Search among crystals of space group Immm for a target formation energy

Which of 10 crystals of space group Immm has a formation energy of -0.392 eV/atom, within 0.060 eV/atom? The formation energy is calculated with PBE+U in VASP, one candidate at a time.

From earlier calculations, the candidates have the following values of volume per atom.

| candidate | volume per atom (Å³) |
|---|---|
| MgCo2O3 | 9.51 |
| MnNi2O3 | 9.97 |
| Ba2Co3O5 | 14.27 |
| Gd3Co6Sn5 | 18.74 |
| Eu6TlFeNi | 32.98 |
| Mg2CoO3 | 9.63 |
| GdAl6Cu6 | 14.81 |
| GdY2Zn4Sn4 | 23.00 |
| Gd3Ga9Pt2 | 19.09 |
| Gd3Ni4Si4 | 16.43 |

The choice is guided by earlier results for crystals of space group Immm: in these, a larger volume per atom mostly accompanies a higher formation energy.

Starting with Eu6TlFeNi, the result is -0.037 eV/atom.

Since the result is too high, GdY2Zn4Sn4 is chosen next for its smaller volume per atom of 23.00 Å³. The result is -0.398 eV/atom.

This matches the target of -0.392 eV/atom within the tolerance, so the search is complete.